Using PBE in VASP 6.6.1, we search for the pressure at which the volume per atom of AlIn2N3 (P-3m1) equals 11.360 Å³ within 0.020 Å³. In this exercise, calculations are limited to 0, 2, 4 and 8 GPa.

The calculation at 0 GPa comes out at 11.489 Å³.

So far the value is too high. Since pressure lowers the volume per atom, the next run uses 2 GPa, which gives 11.368 Å³. That meets the target of 11.360 Å³ within the tolerance, and the search ends.